Searching crystals that contain hafnium for a crystal with the wanted density

Among 10 crystals that contain hafnium, I look for one with a density of 9.64 g/cm³, within 0.10 g/cm³, calculating one candidate at a time with CHGNet 0.3.0 in the chgnet package.

I start from the known mean atomic mass of the candidates, listed here.

\begin{tabular}{lrr}
\hline
candidate & structure & mean atomic mass (u) \\
\hline
HfTiSi2 & P2\_1/m & 71 \\
Hf3N4 & Fd-3m & 84 \\
Sr3HfNb2O9 & P4/mmm & 51 \\
HfVCN & R3m & 64 \\
ZrHfO4 & P2\_1 & 56 \\
HfGe3O8 & C2/m & 44 \\
Zr2HfGeO8 & Amm2 & 47 \\
Hf2TiN3 & Immm & 74 \\
HfSnO4 & Pmn2\_1 & 60 \\
Ba2HfO4 & I4/mmm & 74 \\
\hline
\end{tabular}

Among crystals that contain hafnium, a higher mean atomic mass mostly goes with a higher density, according to earlier results. That guides which candidate I try.

First comes HfGe3O8. Its density is 6.93 g/cm³. The result falls short, so a crystal with a higher mean atomic mass comes next. For HfVCN (64 u) I get 10.12 g/cm³. A straight line through the last two results puts the target at a mean atomic mass of about 61 u. Of the crystals left, HfSnO4 comes nearest (60 u), and it gives 7.89 g/cm³. I have no untried candidate left in the range that matters. The data and the search rule put the mean atomic mass of the wanted crystal between 60 u and 64 u, yet every remaining crystal lies outside that window. HfVCN comes closest with 10.12 g/cm³.